**Screening crystals that contain tungsten by density of states near the Fermi level**

Among 13 crystals that contain tungsten I want to find one with a density of states near the Fermi level of 0.729 states/eV per atom, within 0.020 states/eV per atom. The density of states near the Fermi level is computed with TPSS in VASP 6.6.1 for one candidate after another. The following table gives the mean atomic mass of the candidates, which is known beforehand.

| candidate | structure | mean atomic mass (u) |
|---|---|---|
| TiNbWN3 | Imm2 | 61.11 |
| TiWSi4 | Amm2 | 57.34 |
| KNbCdWO6 | F-43m | 52.42 |
| WMo | CsCl type | 139.90 |
| Ru3WSi2 | P4/mmm | 90.54 |
| CoNiIrW | Pmmm | 123.42 |
| WSi2C3 | P3m1 | 46.01 |
| ZrNb2WN4 | P3m1 | 64.61 |
| WSe3 | ReO3 type | 105.19 |
| WMoN2 | P-3m1 | 76.95 |
| WN | WC type | 98.92 |
| Ta2W3C2N3 | Pm | 97.95 |
| NiW3 | Cu3Au type | 152.55 |

Among crystals that contain tungsten, a higher mean atomic mass has mostly gone with a higher density of states near the Fermi level in earlier results, so I let that steer the search. I start with WMoN2, whose density of states near the Fermi level comes out at 0.450 states/eV per atom. Since the value lies below the target, I choose a crystal with a higher mean atomic mass. This is CoNiIrW (123.42 u), which gives 0.758 states/eV per atom. The result is too high. The next candidate should have a lower mean atomic mass, so I take WSe3, with 105.19 u, and obtain 0.720 states/eV per atom. This is near enough to 0.729 states/eV per atom, and I take this crystal as the one sought.